The task is to find the biaxial strain in the (0001) plane at which Hf2TiN3 (P-3m1) has a density of 11.19 g/cm³, to within 0.03 g/cm³. I use PET-OMAD-S in UPET for the runs. Runs are possible at 0, +1.5, +3 and +4.5 %, and at no settings outside this list.

My first run is at 0 % and gives 11.55 g/cm³. At this point the result was too high. It is known that stretching a crystal usually lowers its density, so the next run used +1.5 % and gave 11.36 g/cm³. Drawing a straight line through the last two points, I expect the target at about +2.8 %. The run at +3 %, the nearest setting, gives 11.18 g/cm³. The value is within the tolerance, which completes the search in three runs.